Matching a required ionisation energy within films with (001) faces

Among 13 films with (001) faces, which one has an ionisation energy of 4.8 eV to within 0.1 eV? I find out by calculating candidates one by one with PBEsol, in Quantum ESPRESSO 7.5. Earlier calculations give the following values of band gap for the candidates.

```
candidate        crystal structure                   film  band gap (eV)
Hf2N2O(001)                   C2/c                  4.8 Å           0.49
NaMgF3(001)                   Pnma                  8.0 Å           5.78
RbCl(001)                rock salt                  6.5 Å           4.81
K4NaCl5(001)                  I4/m                  9.2 Å           4.97
Zr3Si3S4O8(001)                  –  8 Å, S at the surface           1.20
CaMoO4(001)                 I4_1/a                  5.7 Å           3.63
Si3Ge(001)                    P2/m        6.7 Å, H-capped           0.96
Ta3N5(001)                    Cmcm                 15.4 Å           1.18
ZnSn2O5(001)                  Cmcm                 15.4 Å           0.79
PbTe(001)                rock salt                 16.1 Å           0.74
HfGeO4(001)                 I4_1/a                  7.8 Å           3.71
PbSe(001)                rock salt                 12.2 Å           0.84
NbGaO4(001)                   C2/m                  6.3 Å           3.80
```

I choose candidates with the help of earlier results for films with (001) faces: in these, the band gap and the ionisation energy mostly rise together, so a larger band gap points to a higher ionisation energy.

For NbGaO4(001), the first candidate, the result is 7.0 eV. Too high. I therefore pick Si3Ge(001), whose band gap is smaller at 0.96 eV, and obtain 4.6 eV. From the last two results, a straight line points to a band gap of about 1.20 eV. I take Zr3Si3S4O8(001), whose band gap of 1.20 eV is the closest remaining, and get 6.0 eV. To bring the value down I take Ta3N5(001), whose band gap of 1.18 eV is smaller. It yields 4.8 eV. So this is the crystal the search was meant to find.